### Volume per atom among crystals that contain bismuth

Exercise: which of 10 crystals that contain bismuth has a volume per atom of 13.08 Å³, within 0.70 Å³? The volume per atom is calculated one candidate at a time with PET-MAD-S 1.6+D3(BJ) in UPET.

Known values of the mean atomic mass for the candidates are as follows.

```
candidate    structure  mean atomic mass (u)
Bi2Sb2Se3S3         Cm                  99.5
Li2ScBiS4         C2/m                  49.5
Li2YBiS4          C2/m                  55.0
Bi2Te2Se           R3m                 150.4
V2AlBiO8           P-1                  38.8
NaBiS2            Fdd2                  74.0
BiSe             P-3m1                 144.0
Bi6Te3Se4S2        P-1                 134.4
Bi2Se3            R-3m                 131.0
Bi4Te3Se2S          Pm                 140.9
```

In earlier results for crystals that contain bismuth, crystals with a higher mean atomic mass mostly have a larger volume per atom. This rule, which applies to crystals that contain bismuth, directs the search. We begin with V2AlBiO8 and obtain 11.17 Å³. The result falls short of the target. We therefore choose Li2YBiS4, whose mean atomic mass is higher (55.0 u), and obtain 20.39 Å³. Drawing a straight line through the last two points gives a target mean atomic mass of about 42.2 u. The candidate closest to this is Li2ScBiS4, with 49.5 u. It yields 19.22 Å³. Result: no crystal found. The target was 13.08 Å³, and by the guiding rule the mean atomic mass of a suitable crystal should lie between 38.8 u and 49.5 u. None of the candidates not yet tried has mean atomic mass in this interval. The nearest value obtained was 11.17 Å³, for V2AlBiO8.